The aim was to find the pressure for which the volume per atom of HfTiPb2O6 (I4mm) equals 12.75 Å³ within 0.03 Å³. All runs used PBEsol in the unnamed plane-wave code. Calculations are available only at the following settings: 0, 2.5, 5 and 7.5 GPa.

The first setting, 0 GPa, gives a value of 13.17 Å³. It is known that pressure lowers the volume per atom. As the value so far was too high, the search moved to 5 GPa, where the result was 12.74 Å³. The tolerance is thus satisfied, and the search terminates after two runs. The exact target of 12.75 Å³ corresponds, by interpolation between the runs, to about 4.88 GPa.